To identify which of 12 crystals of four elements has an effective hole mass of 0.218 mₑ within 0.030 mₑ, we compute the effective hole mass of individual candidates sequentially with LDA in FLEUR MaX-R8.1. The crystal structures were relaxed beforehand with PBE+D3(BJ). Previously calculated values of the band gap are available for all candidates and are reported in the table that follows.

```
candidate   structure  band gap (eV)
Na4SrTe2F2     P4/mmm          0.489
Ag4I2BrCl        I4mm          0.795
BiSbSe2S          R3m          0.343
MgSn2PbO4        I4mm          1.649
Bi4TeSeS4          Cm          0.310
Bi2S2BrCl      Pmn2_1          1.695
WMoTe2Se2       P-6m2          0.579
Bi2SCl2O        P-4m2          1.085
Bi4TeSe2S3         Cm          0.361
Zr2BrN2Cl         R3m          1.537
ZrHfSn2S8        P3m1          0.790
Ga3InSe2S2       P3m1          0.699
```

Within crystals of four elements, a larger band gap has mostly been found together with a larger effective hole mass in previous results, and this observation informs which candidate is examined next. The first candidate is Bi2S2BrCl, with a calculated effective hole mass of 0.743 mₑ. This result is too high, so a crystal with a smaller band gap is chosen next: Bi2SCl2O, with a band gap of 1.085 eV. It gives 0.720 mₑ. With the result too high, Na4SrTe2F2 is selected for its smaller band gap (0.489 eV). Its calculated value is 0.967 mₑ. The result for Na4SrTe2F2 moved away from the target, contrary to the rule of thumb, indicating that the band gap is not the only factor. The search continues. With the result too high, Bi4TeSeS4 is selected for its smaller band gap (0.310 eV). Its calculated value is 0.230 mₑ. Its result meets the target of 0.218 mₑ, so this is the crystal that was looked for.